The target is a density of 1.495 g/cm³ for Li6CS (P-6m2), with a tolerance of 0.006 g/cm³. The biaxial strain in the (0001) plane is varied, and each setting is calculated with PBE in VASP. Only the values -1.5, 0, +1.5 and +3 % can be sampled in the calculations.

A first run at +3 % yields 1.374 g/cm³. The value so far is too low. We know that stretching a crystal usually lowers its density. The next run therefore used +1.5 %. It gave 1.413 g/cm³. A linear estimate from the last two runs puts the target near -1.7 %. The closest setting is -1.5 %. It gives 1.495 g/cm³. The value is within the tolerance. No further runs are needed. The search took three runs.

All runs described above are listed below in the order they were made.

```
strain (%)  density (g/cm³)
3                     1.374
1.5                   1.413
-1.5                  1.495
```